Finding the pressure that gives ZnCdSnO4 (Pmc2_1) a chosen density

At what pressure does the density of ZnCdSnO4 (Pmc2_1) come to 7.30 g/cm³, within 0.06 g/cm³? I answered this with PBE calculations in VASP. Because the available runs cover just 0, 4, 8 and 16 GPa, the question can only be answered to the resolution of these settings.

At 0 GPa, the first calculation gives 6.35 g/cm³. It is known that pressure raises the density. As the result up to this point was too low, this pointed towards 4 GPa, which gave 7.09 g/cm³. The value moved towards the target without reaching it, so 16 GPa was tried next and gives 7.63 g/cm³. A straight line through the last two runs reaches the target at about 8.7 GPa. The nearest available setting is 8 GPa, which gives 7.31 g/cm³. Since this is within the tolerance, the search stopped at this point, having taken four runs.